# Setting the band gap of MgSnP2S6 (single layer) through the choice of biaxial strain in its plane

We want the biaxial strain in its plane at which MgSnP2S6 (single layer) has a band gap of 1.897 eV, to within 0.004 eV. The runs use PBEsol in SIESTA. All structures were first relaxed with r2SCAN. The calculations here then started from them. The available settings are -1.6, -0.8, 0, +0.8 and +1.6 %. There are no runs at any other setting.

First run, at -0.8 %: 1.874 eV. That is too low, and one run does not tell us which way to go. So a second run at 0 %: it gives 1.898 eV. Inside the tolerance. The search finishes after two runs. For exactly 1.897 eV, interpolation between runs gives about -0.033 %.